At which biaxial strain in the (0001) plane does the volume per atom of Ti (hcp) reach 16.674 Å³, within 0.020 Å³? This is answered with PBEsol calculations in CP2K. Runs are available only at -1, -0.5, 0, +0.5 and +1 %.

First run, at 0 %: 16.770 Å³. The last result was too high. Given that stretching a crystal usually gives it more volume, -1 % is chosen next. It yields 16.585 Å³. From a straight line through the two latest results, the target is expected near -0.52 %. At -0.5 %, the nearest setting available, the result is 16.678 Å³. This is within tolerance. The search ends.